Target: maximum zone-centre phonon frequency without LO shift equal to 508.80 cm⁻¹ within 20.00 cm⁻¹, among 11 crystals of space group I-4m2. Method MACE-MPA-0, code MACE 0.3.16, one candidate per run. For reference, here is the mean nearest-neighbour distance of every candidate, taken from earlier calculations:

| candidate | mean nearest-neighbour distance (Å) |
|---|---|
| GaB2PN2 | 1.76 |
| Ga2AgAsSe2 | 2.52 |
| ZrHfSi2S8 | 2.21 |
| ZrCoMoSi2 | 2.48 |
| Zn3SeS2 | 2.39 |
| LaGaGe | 2.76 |
| MnMoN | 2.04 |
| HfTiO4 | 2.00 |
| TiTaO4 | 2.01 |
| Cu3Pd3Sb2 | 2.72 |
| HfTiSiGeO8 | 1.76 |

For crystals of space group I-4m2, previous results show a trend: larger mean nearest-neighbour distance, mostly lower maximum zone-centre phonon frequency without LO shift. The choice of candidates follows it.

The calculated maximum zone-centre phonon frequency without LO shift of MnMoN, the first candidate, is 586.26 cm⁻¹. That is above target. Next is ZrHfSi2S8, with a larger mean nearest-neighbour distance of 2.21 Å. Result: 507.47 cm⁻¹. That is close enough to 508.80 cm⁻¹ to be within the tolerance, so this crystal is the one sought.